Calculations with PBEsol in VASP 6.6.1 are used to find the biaxial strain in the (001) plane for which Al3Co (P4/mmm) attains a volume per atom of 13.98 Å³, to within 0.01 Å³. The settings considered here are restricted to 0, +0.8, +1.6 and +2.4 %.

A first calculation at 0 % gives 13.87 Å³. It is known that stretching a crystal usually gives it more volume. With the current value too low, the calculation was therefore repeated at +1.6 %, which yielded 14.07 Å³. A straight line through the last two runs reaches the target at about +0.88 %. The nearest available setting, +0.8 %, gives 13.98 Å³. The result is therefore sufficiently close to the target of 13.98 Å³, and no further runs were needed.

For reference, the runs discussed above are collected in the table below in the sequence in which they were carried out.

```
strain (%)  volume per atom (Å³)
0                          13.87
1.6                        14.07
0.8                        13.98
```